At which isotropic strain does the minimum direct gap of BeSe (zinc blende) reach 4.32 eV, to within 0.04 eV? We answer this with PBE calculations in the unnamed plane-wave code. We can run the calculations at -3, -2.5, -2, -1, -0.5, 0, +0.5, +1, +1.5, +2, +2.5 and +3 %, and at no other settings.

We start at 0 % and obtain 4.22 eV.

The result lies too low. A single run shows no direction, so we add one at -2 %, giving 4.68 eV.

From the last two runs, a linear estimate places the target at about -0.43 %. At -0.5 %, the nearest available setting, we obtain 4.33 eV.

That is within the tolerance, which ends the search after three runs.